Among 14 crystals of two elements, we want the one that reaches a minimum direct gap of 2.6 eV, within 0.2 eV. We compute the minimum direct gap with TPSS in VASP, one crystal after another. We take the crystal structures as relaxed beforehand with PBEsol, and compute everything here on top of them. Here is the mean atomic mass for all the candidates, known before we begin:

| candidate | mean atomic mass (u) |
|---|---|
| Nb2O5 (P2/m) | 38 |
| CaTe (P6_3/mmc) | 84 |
| SiO2 (rutile) | 20 |
| GaSb (wurtzite) | 96 |
| GeSe2 (Fdd2) | 77 |
| CuH (wurtzite) | 32 |
| SiSn (P6_3/mmc) | 73 |
| SiC (zinc blende) | 20 |
| PbS (rock salt) | 120 |
| TiO2 (Pnma) | 27 |
| GeO2 (P3_221) | 35 |
| WO3 (P4/nmm) | 58 |
| GeSe (R3m) | 76 |
| BaCl2 (P-62m) | 69 |

For crystals of two elements, earlier results tell us something useful: when the mean atomic mass is higher, the minimum direct gap is mostly smaller. So we let the mean atomic mass steer the search.

First up is GeSe2. It comes out at 1.7 eV.

Too low. We move to a lower mean atomic mass and take WO3, whose mean atomic mass is 58 u. It gives 0.5 eV.

The result for WO3 moves away from the target, against the rule of thumb, so mean atomic mass is not all that matters. We keep searching. Since we're below the target, we try SiO2, with its lower mean atomic mass of 20 u. It gives 5.6 eV.

We take a linear estimate through the last two results: a mean atomic mass of about 42 u. The best match left is Nb2O5, at 38 u, which gives 2.6 eV.

That matches what we want, so this crystal is our answer.